The task is to find the share of Ta replaced by Nb at which the lattice parameter a of Ta2O5 (Cmmm) reaches 3.839 Å, within 0.001 Å. PBEsol calculations in Quantum ESPRESSO provide the answer. The available runs cover 0, 25, 50, 75 and 100 % and no settings in between.

At 25 %, the first run yields 3.842 Å. That is too high, and one run does not show which way to go, so the second run uses 75 %. It gives 3.834 Å. A straight line through the last two runs reaches the target at about 44 %. The nearest available setting is 50 %, which gives 3.839 Å. That result meets the tolerance, and the search ends after three runs.